We search 10 crystals of space group R-3c for one with a minimum direct gap of 6.3 eV, give or take 0.2 eV, running HSE06 in VASP 6.6.1 for one candidate at a time. Before these calculations, another method, PBEsol, relaxes the crystal structures. The mean atomic mass is already known for every candidate:

```
candidate  mean atomic mass (u)
LiBiO3                    52.78
LiNbO3                    29.57
AlF3                      20.99
MgCO3                     16.86
SrSnO3                    50.87
GaF3                      31.68
InF3                      42.95
Sc2O3                     27.58
TaAgO3                    67.36
Lu2O3                     79.59
```

Earlier results for crystals of space group R-3c show that those with a higher mean atomic mass mostly have a smaller minimum direct gap. This guides the choice of candidates.

SrSnO3 goes first, with a minimum direct gap of 3.7 eV. Below target, so a lower mean atomic mass is next: LiNbO3 (29.57 u) gives 3.8 eV. Since the value is too low, we try MgCO3, which has a lower mean atomic mass (16.86 u). Result: 7.6 eV. We fit a straight line to the last two results and find a mean atomic mass of about 21.21 u. Among the rest, AlF3 (20.99 u) is nearest. It gives 10.3 eV. AlF3 goes the wrong way despite its mean atomic mass. The mean atomic mass alone does not decide the outcome, and the search goes on. We need a lower value and turn to Sc2O3, with a higher mean atomic mass of 27.58 u. It returns 6.2 eV. This crystal fits 6.3 eV, so the search closes after five runs.